The question was which of 12 crystals that contain phosphorus had a minimum direct gap of 2.01 eV, within 0.09 eV. I calculated the minimum direct gap for one candidate at a time with r2SCAN in the unnamed code.

The table below lists the formation energy of each candidate, taken from earlier calculations.

```json
[
  {"candidate": "Al6Sb3As2P", "structure": "P31m", "formation energy (eV/atom)": -0.4048},
  {"candidate": "AlP", "structure": "zinc blende", "formation energy (eV/atom)": -0.7488},
  {"candidate": "In7As6P", "structure": "R3m", "formation energy (eV/atom)": -0.3844},
  {"candidate": "Cd2Ge2AsP3", "structure": "C2", "formation energy (eV/atom)": -0.1640},
  {"candidate": "Ga4AsP3", "structure": "Amm2", "formation energy (eV/atom)": -0.5015},
  {"candidate": "In6SbAs2P3", "structure": "P31m", "formation energy (eV/atom)": -0.3266},
  {"candidate": "Y4P2Te3", "structure": "P-43m", "formation energy (eV/atom)": -1.0191},
  {"candidate": "K2ZnCdP2", "structure": "P-6m2", "formation energy (eV/atom)": -0.4990},
  {"candidate": "Al3As2P", "structure": "Cmc2_1", "formation energy (eV/atom)": -0.6643},
  {"candidate": "Zn2SiGeP4", "structure": "I-4", "formation energy (eV/atom)": -0.3456},
  {"candidate": "Al5InP6", "structure": "P3m1", "formation energy (eV/atom)": -0.6641},
  {"candidate": "Ca2PH3O6", "structure": "P-62m", "formation energy (eV/atom)": -2.1096}
]
```

Earlier results for crystals that contain phosphorus showed that those with a higher formation energy mostly had a smaller minimum direct gap, so I used that to guide the choice.

My first pick was Y4P2Te3, with a result of 0.36 eV. That was too low, so I took a crystal with a lower formation energy next: Ca2PH3O6, with a formation energy of -2.1096 eV/atom. It gave 2.06 eV. That was within the tolerance of the target, so this crystal was the one I was looking for.